Task: find the biaxial strain in the (100) plane at which the volume per atom of Ga2Ru (Fddd) reaches 14.114 Å³, within 0.040 Å³. Calculations use HSE06 in the unnamed plane-wave code. The calculations cover -2, -1, 0, +1 and +2 %. No other settings are available.

Start at 0 %. Result: 13.947 Å³. The value so far is too low. Since stretching a crystal usually gives it more volume, the next setting is +2 %. It gives 14.328 Å³. A straight line through the last two runs reaches the target at about +0.9 %. The nearest available setting is +1 %. It gives 14.136 Å³. The target was 14.114 Å³. This result is within the tolerance, so the search stops.